**Which of the crystals of four elements has the wanted transverse speed of sound**

I looked for a transverse speed of sound of 2.1 km/s, within 0.1 km/s, among 9 crystals of four elements. Each candidate was calculated in turn, using SevenNet-0 in SevenNet.

Here are the candidates with their known mean atomic masses:

| candidate | structure | mean atomic mass (u) |
|---|---|---|
| Ca2LuRuO6 | C2/m | 45.22 |
| La2AlGaO6 | R-3 | 47.05 |
| Hf2TiP2O | I4/mmm | 80.47 |
| HfVWC2 | R3m | 87.46 |
| MnPb3Te2Se2 | Pm | 136.21 |
| MgGeAsP | I2_12_12_1 | 50.71 |
| K2TaNbO6 | P4/mmm | 44.80 |
| ZrHfVO6 | P3m1 | 46.29 |
| ZrTiMoN3 | I4mm | 46.18 |

Earlier results for crystals of four elements show that those with a higher mean atomic mass mostly have a lower transverse speed of sound. I used that to pick the next candidate.

The first candidate was ZrTiMoN3. Its transverse speed of sound came out at 3.1 km/s.

The value was too high, so the next candidate needed a higher mean atomic mass. HfVWC2 has 87.46 u. Its result was 2.6 km/s.

A straight line through the two latest results hits the target at a mean atomic mass of about 128.74 u. The best match left is MnPb3Te2Se2, at 136.21 u, and it gave 1.4 km/s.

I stopped the search after three runs. We were aiming at 2.1 km/s, and the crystal did not turn up. From the results and the search rule, its mean atomic mass should be between 87.46 u and 136.21 u. There is no untried candidate in that range. The nearest result was for HfVWC2, at 2.6 km/s.